**Tuning the density of Sr2ZrHfO6 (I4/m) by biaxial strain in the (001) plane**

We ask at which biaxial strain in the (001) plane the density of Sr2ZrHfO6 (I4/m) reaches 6.538 g/cm³, within 0.007 g/cm³. PBE calculations in VASP answer this. Calculations are available only at -1.5, -1, -0.5 and 0 %.

A first run at -0.5 % yields 6.439 g/cm³.

The current result is too low. It is known that stretching a crystal usually lowers its density. The search therefore moves to -1.5 %, which gives 6.534 g/cm³. With 6.534 g/cm³ at -1.5 %, the target of 6.538 g/cm³ is met after two runs.